### Searching crystals of space group P-6m2 that contain nitrogen for a target bulk modulus

Which of 10 crystals of space group P-6m2 that contain nitrogen has a bulk modulus of 287 GPa, within 3 GPa? We calculated the bulk modulus with r2SCAN in the unnamed plane-wave code, one candidate at a time. The table below lists the mean nearest-neighbour distance of each candidate from earlier calculations.

```
candidate  mean nearest-neighbour distance (Å)
VMo3N4                                    2.13
W2MoN3                                    2.16
HfTaNb2N4                                 2.21
NbMo3N4                                   2.17
TaMo3N4                                   2.17
TaNb2CN2                                  2.22
Zr3HfN4                                   2.28
ZrNb3N4                                   2.21
TiNbN2                                    2.18
Ta2NbCN2                                  2.23
```

The choice of candidates followed a trend from earlier results for crystals of space group P-6m2 that contain nitrogen. In these, the bulk modulus mostly falls as the mean nearest-neighbour distance rises. For TaMo3N4, the first candidate, the bulk modulus is 364 GPa. The result exceeds the target. Zr3HfN4, with its larger mean nearest-neighbour distance of 2.28 Å, gives 263 GPa. The value is too low. The next candidate, Ta2NbCN2, has a smaller mean nearest-neighbour distance of 2.23 Å and gives 328 GPa. The search ends here with no result. The mean nearest-neighbour distance sought lies between 2.23 Å and 2.28 Å, as follows from the computed values and the search rule. None of the uncomputed candidates falls in this window. The closest result remains that of Zr3HfN4, at 263 GPa, against a target of 287 GPa.